Among 12 crystals that contain nitrogen, I look for a density of 5.2 g/cm³ within 0.2 g/cm³. Each candidate is calculated in turn with r2SCAN in VASP. For guidance, the table below gives the known mean atomic mass of each candidate.

| candidate | mean atomic mass (u) |
|---|---|
| AlGa5N6 (P31m) | 38.30 |
| Sc2InBN4 (P3m1) | 33.95 |
| Zr2Hf2N3 (R3m) | 83.06 |
| TaCrN2 (P3m1) | 65.24 |
| GaIn5As2N4 (P31m) | 70.81 |
| AlGaB2N4 (Amm2) | 21.79 |
| YAl5N6 (P-3m1) | 25.65 |
| ScInN2 (I4_1/amd) | 46.95 |
| ZnGeN2 (R3m) | 41.51 |
| LiAgPbN2 (P-4m2) | 70.00 |
| Sc3AlInN5 (Cm) | 34.67 |
| NbMoN2 (R-3m) | 54.22 |

Since earlier results for crystals that contain nitrogen mostly pair a higher mean atomic mass with a higher density, I use the mean atomic mass to pick which candidate to try.

A first calculation for TaCrN2 yields 9.1 g/cm³.

With the result above the target, I move to YAl5N6, whose mean atomic mass of 25.65 u is lower. The calculation gives 4.6 g/cm³.

Drawing a straight line through the two most recent results, I place the target at a mean atomic mass of about 30.93 u. Among those left, Sc2InBN4 (33.95 u) lies nearest and gives 4.4 g/cm³.

With Sc2InBN4, the value moved away from the target. Evidently the mean atomic mass is not the only factor at play. Since the value is too low, the next candidate should have a higher mean atomic mass. I take AlGa5N6 (38.30 u), which yields 5.7 g/cm³.

A linear estimate from the last two points gives a mean atomic mass of about 36.63 u. I therefore calculate Sc3AlInN5, with 34.67 u the closest remaining, and get 5.2 g/cm³.

The value agrees with 5.2 g/cm³ within the tolerance, so this crystal is the answer to the search.